Finding the biaxial strain in the (001) plane that gives HfRh3 (Cu3Au type) a chosen volume per atom

The goal is the biaxial strain in the (001) plane at which HfRh3 (Cu3Au type) has a volume per atom of 15.452 Å³, to within 0.020 Å³. Each run uses SevenNet-l3i5 in SevenNet 0.13.0. The available settings are -3.6, -2.4, -1.2 and 0 %. No others can be computed.

A first calculation at -3.6 % gives 15.019 Å³. The result is too low, and stretching a crystal usually gives it more volume. So -1.2 % is the next setting. It yields 15.309 Å³. A straight line through the last two results points to 0.0 %. The nearest setting we can use is 0 %. It gives 15.447 Å³. The target is 15.452 Å³, and this result lies within the tolerance. We stop here.